Which of the crystals that contain indium has the wanted band gap?

The search covers 12 crystals that contain indium, looking for a band gap of 0.153 eV within 0.020 eV. I calculated the band gap for one candidate at a time, with PBE in CP2K. For the crystal structures, a relaxation with another method, PBEsol, was done first.

The table below gives the mean atomic mass of each candidate, which was known in advance.

| candidate | structure | mean atomic mass (u) |
|---|---|---|
| Sc4InN5 | R-3m | 36.47 |
| Al3In2SbAs4 | R3m | 73.20 |
| In3AsP2 | P3m1 | 80.22 |
| ScInBN3 | Cm | 35.43 |
| AlGaIn3As5 | Cm | 81.58 |
| AlInCO | P3m1 | 42.45 |
| InSb | Pa-3 | 118.29 |
| InCu2Ag | F-43m | 87.45 |
| Al3Ga2In5As10 | Pm | 77.19 |
| Lu6ZnInC2 | P4/mmm | 125.40 |
| La2TiInO6 | P4/mmm | 53.65 |
| Sr2NbInS6 | Pmm2 | 57.53 |

A helpful pattern from earlier work on crystals that contain indium is that those with a higher mean atomic mass mostly have a smaller band gap. We can use that to decide which candidate to try.

Starting with InCu2Ag, the calculated band gap is 0.000 eV. This is less than the target, which points toward a lower mean atomic mass. Al3Ga2In5As10, with 77.19 u, gives 0.159 eV. That is close enough to 0.153 eV, so the search stops with this crystal.